The question addressed here is which biaxial strain in the (001) plane gives AlP (zinc blende) a mean nearest-neighbour distance of 2.390 Å, to within 0.001 Å. Runs are carried out with PBE in Quantum ESPRESSO. The set of permitted settings is limited to 0, +0.75, +1.5 and +2.25 %, and any run must use one of these.

The search begins at 0 %, where the value is 2.384 Å. It is known that stretching a crystal usually moves its atoms apart. With the present value too low, the search therefore moves to +0.75 %, which returns 2.390 Å. This falls within tolerance, so the search is complete after two runs.